Find which of 10 crystals of space group P-6c2 has a band gap on the k-point mesh within 0.2 eV of 3.7 eV. Each candidate is calculated in turn, using r2SCAN in VASP 6.6.1. The geometries used here come from relaxations with PBE+U. A gap below 0.1 eV counts as zero.

The table gives the known mean atomic mass of each candidate.

\begin{tabular}{lr}
\hline
candidate & mean atomic mass (u) \\
\hline
KMnZn3F9 & 32.9 \\
KVSi3O9 & 22.7 \\
RbTaMn3O9 & 41.1 \\
CsZn3FeF9 & 39.7 \\
RbVSi3O9 & 26.0 \\
RbVMn3O9 & 31.8 \\
CsMnBe3F9 & 27.6 \\
NaMnBe3F9 & 19.7 \\
SrMnSi3O9 & 26.5 \\
RbMnHg3F9 & 65.2 \\
\hline
\end{tabular}

We are guided by earlier results for crystals of space group P-6c2: where the mean atomic mass is higher, the band gap on the k-point mesh is mostly smaller.

1. We begin with RbVSi3O9, which gives 1.6 eV.
2. Since the value falls short of the target, we choose a lower mean atomic mass: NaMnBe3F9 (19.7 u), which gives 4.3 eV.
3. From the last two results, a straight line places the target at about 21.1 u in mean atomic mass. We take KVSi3O9 (22.7 u) and obtain 1.7 eV.

Conclusion: the search, which took three runs, did not turn up a suitable crystal. By the guiding rule and the values obtained, the mean atomic mass ought to lie between 19.7 u and 22.7 u. No untried candidate is in that range. The result nearest to it came from NaMnBe3F9, at 4.3 eV.